### Searching among crystals of three elements for a chosen density

In this example we have 12 crystals of three elements and want to find one whose density is 5.42 g/cm³, within 0.20 g/cm³. The density is calculated for one candidate at a time, using MACE-MPA-0 in MACE. For each candidate the mean atomic mass is known in advance, as the following table shows.

| candidate | structure | mean atomic mass (u) |
|---|---|---|
| In2AsP | R3m | 83.88 |
| Ta4GaSe8 | F-43m | 109.64 |
| CoCu2Ag | Pmmm | 73.47 |
| Y3Si6N11 | P4bm | 29.47 |
| Hf3CN2 | I4/mmm | 95.92 |
| Ti2SiGe | C2/m | 49.11 |
| Al2PN | R-3m | 24.74 |
| Al3BiO6 | Cm | 38.59 |
| CoMoSi4 | P4/mmm | 44.54 |
| Sc2PN | P4/mmm | 33.72 |
| Zn2SeS | Ima2 | 60.45 |
| YCuO2 | R-3m | 46.11 |

Earlier work on crystals of three elements shows a trend that helps here, since a higher mean atomic mass tends to come with a higher density. Following this trend, we can pick the next candidate more sensibly.

To get started, we calculate Y3Si6N11 and obtain 4.05 g/cm³.

That falls short of the target, so we move to a higher mean atomic mass and calculate CoMoSi4 (44.54 u). The result is 5.90 g/cm³.

A linear estimate from the last two results gives a mean atomic mass of about 40.63 u. The closest remaining candidate is Al3BiO6, at 38.59 u. The result is 5.29 g/cm³.

That is close enough to 5.42 g/cm³, which makes this crystal the one we wanted. We needed three runs to find it.